The search covers 9 crystals that contain indium and looks for an effective hole mass of 2.143 mₑ, allowing 0.010 mₑ. Candidates are calculated singly with WC, using Quantum ESPRESSO 7.5. Earlier calculations already provide the band gap for every candidate, and these values are collected in the following table.

| candidate | band gap (eV) |
|---|---|
| AlInO3 (R-3) | 2.561 |
| AlIn3P4 (P-43m) | 1.122 |
| Al3InP4 (P-43m) | 1.627 |
| InP (zinc blende) | 0.498 |
| InTlAg2I4 (I422) | 0.708 |
| GaInP2 (P3m1) | 0.605 |
| InAlSb2 (P3m1) | 0.405 |
| AlInP2 (P-4m2) | 1.478 |
| InAgI2 (I4/mcm) | 0.362 |

Since, among crystals that contain indium, the effective hole mass has mostly been larger where the band gap is larger, the workflow takes this into account when choosing the next candidate. Beginning with AlIn3P4, the workflow obtains an effective hole mass of 0.213 mₑ. Since the result lies below the target, a crystal with a larger band gap is taken next: AlInO3, at 2.561 eV, which gives 2.144 mₑ. The result matches the target of 2.143 mₑ within the tolerance, so the search stops with this crystal.